## Which of the crystals of space group P4/mmm has the formation energy we need

Here is how I searched 9 crystals of space group P4/mmm for a formation energy of -2.6524 eV/atom, to within 0.1000 eV/atom. Each candidate was calculated separately with r2SCAN in the unnamed plane-wave code. Earlier calculations give the mean nearest-neighbour distance for each candidate, as follows:

```
candidate  mean nearest-neighbour distance (Å)
Sr6SeCN2                                 2.701
TaRhW2                                   2.673
AgPt5                                    2.780
Ba2TaBiO6                                2.252
Ti2NiW                                   2.664
Zr3TiO8                                  2.167
LuYSc2O6                                 2.149
TiTaN2                                   2.153
BaNb2PbO6                                2.205
```

Earlier results for crystals of space group P4/mmm show that those with a larger mean nearest-neighbour distance mostly have a higher formation energy, so I used that to guide my choice.

I began with Zr3TiO8 and found a formation energy of -3.4982 eV/atom. As the last result was too low, the search moved to a larger mean nearest-neighbour distance and took BaNb2PbO6 (2.205 Å), giving -2.6426 eV/atom. So this one fits, and I did not need to look further.